For Sr2Bi (I4/mmm), the question is which share of Sr replaced by La gives a volume per atom of 36.7 Å³, to within 0.3 Å³. It is answered with r2SCAN calculations in VASP 6.6.1. The choice of setting is confined to 0, 25, 50, 75 and 100 %.

Starting at 25 % gives 38.4 Å³.

This lies above the target, and one point gives no direction. A second run at 50 % returns 36.7 Å³.

That meets the target of 36.7 Å³ within the tolerance, and the search stops after two runs.